The task is to find which of 12 crystals that contain boron has a formation energy of 0.269 eV/atom, within 0.040 eV/atom. The formation energy is calculated one candidate at a time with r2SCAN+rVV10 in VASP 6.6.1. Earlier calculations give the mean nearest-neighbour distance for every candidate, listed here:

\begin{tabular}{lrr}
\hline
candidate & structure & mean nearest-neighbour distance (Å) \\
\hline
LaB6 & Pm-3m & 1.8557 \\
GaB5PN5 & P3m1 & 1.6252 \\
ScB2N3 & Fmm2 & 1.5451 \\
AlBBiAs & P3m1 & 2.2605 \\
Ga2InBN4 & P3m1 & 1.8104 \\
GaB5AsN5 & P3m1 & 1.6794 \\
GaBPN & P3m1 & 2.0303 \\
B6AsN5 & R32 & 1.5089 \\
InBP2 & P-3m1 & 2.3602 \\
AlBSb2 & P3m1 & 2.4094 \\
AlB2N3 & P-3m1 & 1.5879 \\
GaB5SbN5 & P3m1 & 1.7308 \\
\hline
\end{tabular}

For crystals that contain boron, earlier results suggest a trend: the mean nearest-neighbour distance and the formation energy tend to rise together, so those with a larger mean nearest-neighbour distance mostly have a higher formation energy. This guides which one to pick.

The search begins with B6AsN5. Its formation energy is -0.788 eV/atom.

The value is too low. Going to a larger mean nearest-neighbour distance leads to AlBBiAs at 2.2605 Å, which gives 0.146 eV/atom.

Drawing a straight line through the last two points, the target should lie near a mean nearest-neighbour distance of 2.3595 Å. The closest remaining candidate is InBP2 at 2.3602 Å, which gives 0.299 eV/atom.

This crystal is the answer, since its result is within the tolerance of the target.